## A target electron affinity among sheets that contain silicon

Among 10 sheets that contain silicon, I look for one with an electron affinity of 4.0 eV, allowing 0.1 eV either way. Each candidate is calculated separately with PBE in VASP 6.6.1. I start from the mean nearest-neighbour distance of each candidate, known from earlier calculations:

| candidate | mean nearest-neighbour distance (Å) |
|---|---|
| Hg6Si2O7 | 1.8331 |
| Zn3SiGe2Cl18 | 2.3250 |
| SiGeSn2Se2S6 | 2.4420 |
| Si5C3 | 1.8615 |
| Si2GeP3 | 2.2947 |
| SiGeSe2S2 | 2.3937 |
| SiC | 1.7876 |
| Si4Sn2As3P3 | 2.3785 |
| SiGeSn2Se6S2 | 2.5134 |
| SiSe2 | 2.4844 |

For sheets that contain silicon, earlier results suggest that the electron affinity is mostly larger where the mean nearest-neighbour distance is larger. I let this guide the search.

First I calculate Hg6Si2O7, which gives 3.6 eV.

That is too low, so I turn to a crystal with a larger mean nearest-neighbour distance: Si5C3, whose mean nearest-neighbour distance is 1.8615 Å. It gives 3.6 eV.

To bring the value up, I go to a crystal with a larger mean nearest-neighbour distance: Si2GeP3 (2.2947 Å). It gives 4.0 eV.

This crystal meets the requirement, so no further candidates need to be checked.